Among 8 point defects in crystals that contain arsenic, we look for one with a maximum gap near the Fermi level of 2.13 eV, to within 0.06 eV. Each candidate is calculated in turn with r2SCAN, using VASP.

From earlier calculations we already know the distance to the site's neighbours of every candidate. They are collected here.

| candidate | crystal structure | defect | mean distance to neighbours (Å) |
|---|---|---|---|
| InAs | I-4m2 | 25% Cd, −1.5% biaxial strain in the (001) plane | 2.632 |
| LiAsO3 | R-3 | N-doped, cell of 40 atoms | 1.953 |
| Al5GaAs6 | Cm | S-doped, cell of 36 atoms | 2.464 |
| AlGaInAs3 | P3m1 | Hg-doped, cell of 24 atoms | 2.628 |
| CdAs2 | I4_122 | Zn-doped, cell of 24 atoms | 2.578 |
| AlGa3InAs5 | Imm2 | 20% Si | 2.446 |
| Al5InAs6 | Cm | Si-doped, cell of 24 atoms | 2.431 |
| AlGa5Sb2As4 | Cm | Ge-doped, cell of 24 atoms | 2.558 |

In earlier results for point defects in crystals that contain arsenic, the distance to the site's neighbours and the maximum gap near the Fermi level mostly move in opposite directions: a larger distance to the site's neighbours tends to come with a smaller maximum gap near the Fermi level. This informs which candidate we take.

1. For InAs with 25% Cd, the first candidate, the maximum gap near the Fermi level is 0.24 eV.
2. The value falls short, so we go to N-doped LiAsO3, whose distance to the site's neighbours of 1.953 Å is smaller. We obtain 2.17 eV.

This is the crystal we were looking for, and the search ends here.